The aim is to find, among 13 crystals that contain cadmium, a crystal whose refractive index is 1.59 to within 0.04. Each candidate is calculated in turn with PBEsol using VASP. From earlier calculations, the band gap of each candidate is already known:

```
candidate    structure  band gap (eV)
SrCd3F8          Pm-3m            3.4
Zn2CdS3           P3m1            1.4
Na4ZnCdS4         I222            2.0
K6ZnCdH10        I-42m            3.4
Mg2Zn2CdTe5       Imm2            1.4
NaCdCO3F         P-6m2            2.1
ZnCd2S3         Cmc2_1            1.3
Be3CdSeS3         P3m1            2.1
MgCdGe2P4          I-4            1.3
Be3CdF8           C2/m            5.2
CaZn2Cd3S6        P3m1            1.4
Mg2ZnCdS4         P3m1            1.9
Zn3CdS4             Pm            1.7
```

Among crystals that contain cadmium, earlier results indicate that a larger band gap usually goes with a lower refractive index. That trend is used to guide the search.

Be3CdSeS3 was calculated first and gives a refractive index of 2.43. As the result lies above the target, the search continues with SrCd3F8, where the band gap is larger at 3.4 eV, and obtains 1.64. Being too high, this calls for a candidate with a band gap that is larger. Be3CdF8, at 5.2 eV, gives 1.57. Since this meets the target value 1.59, the search is finished.